Electron affinity of single layers and selection of a candidate

For 11 single layers, the task is to find one whose electron affinity equals 5.284 eV within 0.100 eV, by calculating the electron affinity of single candidates in GPAW 26.7.0 with RPBE. These calculations start from structures relaxed with a different method, PBE. The table below lists the band gap of the candidates, as determined in earlier calculations.

| candidate | band gap (eV) |
|---|---|
| ZrTiSn2S8 | 0.25 |
| Sb2Te3 | 0.74 |
| InCl | 2.92 |
| ZrSeS | 0.85 |
| TiSnS4 | 0.16 |
| As2Se3 | 0.72 |
| Al7GaTe2Se2S4 | 1.62 |
| TaRhS4 | 0.50 |
| Zr2TeSeS2 | 0.26 |
| ZrSnS4 | 0.39 |
| Sb2Se3 | 0.81 |

The choice of candidates is guided by earlier results for single layers, in which a larger band gap mostly goes with a smaller electron affinity.

A first calculation for ZrSeS gave an electron affinity of 5.067 eV. As the last result is too low, As2Se3, with a smaller band gap (0.72 eV), was calculated next and gave 4.389 eV. The result for As2Se3 moved away from the target, contrary to the rule of thumb, so the band gap is evidently not the only factor. The search continues. To bring the value up, the next pick had a smaller band gap. It was TiSnS4, whose band gap was 0.16 eV, and the result was 6.208 eV. A straight line through the last two results put the target at a band gap of about 0.44 eV. Of the remaining candidates, ZrSnS4 came nearest (0.39 eV) and gave 6.159 eV. Since the value was above the target, TaRhS4 was tried next, with a larger band gap of 0.50 eV. The result was 5.335 eV. The target of 5.284 eV is thereby met within the tolerance, and this crystal is identified as the one sought.